I want the biaxial strain in the (0001) plane at which the volume per atom of PBr3 (P6_3) reaches 33.64 Å³, within 0.03 Å³. I calculate it with r2SCAN+D3(BJ) in VASP. My choice is limited to -1, -0.5, 0, +0.5 and +1 %.

Starting point 0 %. Result: 33.37 Å³.

I need to correct a value that is too low. Given that stretching a crystal usually gives it more volume, the setting to try is +1 %. It yields 33.63 Å³. That is within the tolerance, so I stop here.